The density of RuAs2 (Pnnm) as the biaxial strain in the (001) plane is varied

The aim was a density of 8.21 g/cm³ for RuAs2 (Pnnm), within 0.02 g/cm³, by varying the biaxial strain in the (001) plane. Calculations used PBEsol in VASP. Only -1, 0, +1 and +2 % are available as settings for the runs.

The first run, at 0 %, gives 8.38 g/cm³. The current result is too high. Because stretching a crystal usually lowers its density, the search moved to +2 %, which gave 8.14 g/cm³.

The linear estimate is +1.4 %. The nearest setting we can use is +1 %. It gives 8.26 g/cm³. The target of 8.21 g/cm³ lies between the results for +1 % and +2 %. These settings are neighbours. Neither result is within the tolerance, so the search ends without a match. The closest result, 8.26 g/cm³, came from +1 %. Interpolating linearly between the two gives about +1.4 %.